The task is to find, among 8 crystals of the Cu3Au type that contain palladium, a crystal whose formation energy is -0.88 eV/atom to within 0.02 eV/atom. Each candidate is calculated in turn with r2SCAN, using GPAW 26.7.0.

The following table shows the mean nearest-neighbour distance for each candidate, as obtained in earlier calculations.

| candidate | mean nearest-neighbour distance (Å) |
|---|---|
| MgPd3 | 2.786 |
| Pd3Ru | 2.745 |
| AlPd3 | 2.745 |
| PdPt3 | 2.784 |
| V3Pd | 2.700 |
| HfPd3 | 2.820 |
| Pd3Pt | 2.774 |
| FePd3 | 2.737 |

Since earlier results for crystals of the Cu3Au type that contain palladium show that those with a larger mean nearest-neighbour distance mostly have a lower formation energy, we let the mean nearest-neighbour distance guide our choice.

As a first candidate we take V3Pd, which gives 0.02 eV/atom. Since we are above the target, the next candidate should have a larger mean nearest-neighbour distance. We choose MgPd3, whose mean nearest-neighbour distance is 2.786 Å, and get -0.47 eV/atom. Too high. A crystal with a larger mean nearest-neighbour distance should bring us closer, so we try HfPd3 with 2.820 Å, which gives -0.87 eV/atom. That makes this crystal the one sought, and no further candidates need to be checked.